Which biaxial strain in the (001) plane gives Li9BiSb2 (Immm) a strain normal to the plane of 0.235 %? We accept results within 0.020 %. The calculations use the unnamed code with PBEsol. The choice is limited to -1.5, -0.75, +0.75 and +1.5 %. A run at a setting in between is not possible.

The first setting is +1.5 %. It gives -0.239 %. The last run gives a value that is too low. The next setting follows from the fact that a crystal that is stretched in a plane usually gets thinner across it. It is +0.75 %, and it gives -0.119 %. By a straight line through the last two runs, the target lies near -1.46 %. The nearest setting is -1.5 %. It yields 0.238 %. The result lies within the tolerance of the target value. We stop.